Screening crystals that contain aluminium for a given formation energy

Among 13 crystals that contain aluminium, a crystal with a formation energy of -0.8080 eV/atom is sought, with a tolerance of 0.1000 eV/atom. Each candidate is calculated in turn, using r2SCAN in GPAW. For each candidate, the volume per atom is available from earlier calculations. The table that follows gives these values.

| candidate | structure | volume per atom (Å³) |
|---|---|---|
| ZrAl2PbO6 | P4/mmm | 10.2 |
| Al2Pt | P4/mmm | 17.6 |
| Al2CoRh | P4/mmm | 12.4 |
| LuAl2BiO6 | Fm-3m | 10.3 |
| KAlTeS | Pmm2 | 32.1 |
| AlIn3Te4 | Cmcm | 32.8 |
| Al3AsP2 | Pmm2 | 21.3 |
| SrAl2PbO6 | P4/mmm | 10.8 |
| AlAgSnTe4 | I-4 | 33.8 |
| MgAl | Fd-3m | 18.9 |
| AlGa4SbAs4 | Cm | 24.0 |
| Al4As3P | Pmm2 | 22.3 |
| YAlNi | P-62m | 18.0 |

For crystals that contain aluminium, earlier results link volume per atom and formation energy. Those with a larger volume per atom mostly have a higher formation energy. This relation guides the choice.

Beginning with MgAl, the calculated formation energy is 0.0992 eV/atom. Since the result lies above the target, a crystal with a smaller volume per atom is taken next: SrAl2PbO6, at 10.8 Å³, which gives -2.3875 eV/atom. A straight line through the last two results puts the target at a volume per atom of about 15.9 Å³. Of the crystals left, Al2Pt comes nearest (17.6 Å³) and gives -0.6343 eV/atom. The result is above the target. The next candidate, Al2CoRh, has a smaller volume per atom of 12.4 Å³ and gives -0.8388 eV/atom. The target was -0.8080 eV/atom, and this result lies within the tolerance. This crystal is therefore the one that was sought.